Here the strain along [010] under uniaxial stress is varied until the density of HfTiN (Pmn2_1) comes to 9.472 g/cm³, allowing 0.004 g/cm³ either way. Each run is a PET-OMat-S calculation in UPET. Runs can be set up at -1.6, -0.8, 0, +0.8 and +1.6 %, but not at any setting other than these.

Starting at 0 %, the calculation gives 9.494 g/cm³. Here it helps to recall that stretching a crystal usually lowers its density. The value is currently too high, so the next run uses +0.8 % and gives 9.473 g/cm³. This result is close enough to 9.472 g/cm³, and the search ends after two runs.